# Searching crystals that contain lanthanum for a chosen mean nearest-neighbour distance

Among 12 crystals that contain lanthanum, one with a mean nearest-neighbour distance of 1.88 Å, within 0.04 Å, is wanted. The calculations are done with PBEsol in VASP 6.6.1, candidate by candidate. For every candidate, the mean atomic mass is already known. It is given in the following table.

| candidate | structure | mean atomic mass (u) |
|---|---|---|
| LaFeAs2O6 | R3m | 44.1 |
| LaGaO3 | R-3c | 51.3 |
| LaCeFe2Si2 | P4mm | 74.5 |
| LaScAg2O4 | P2/c | 58.0 |
| La2AsN | Fd-3m | 91.7 |
| La2GaPd2As | Imm2 | 105.9 |
| La4Co3O10 | I4/mmm | 52.5 |
| Na2LaNdO4 | I-4m2 | 49.1 |
| La2B4BrClO8 | P1 | 35.3 |
| LaTiAl4 | P6/mmm | 49.1 |
| LaH3O3 | P6_3/m | 27.1 |
| LaAlS3 | R-3c | 52.4 |

Among crystals that contain lanthanum, earlier results suggest that the mean nearest-neighbour distance is mostly larger when the mean atomic mass is higher. The search makes use of this trend.

The first candidate is La4Co3O10, with a mean nearest-neighbour distance of 2.06 Å. Since the result is above the target, we look for a lower mean atomic mass. LaFeAs2O6, at 44.1 u, gives 1.88 Å. This result meets the tolerance, so this crystal is the one we wanted.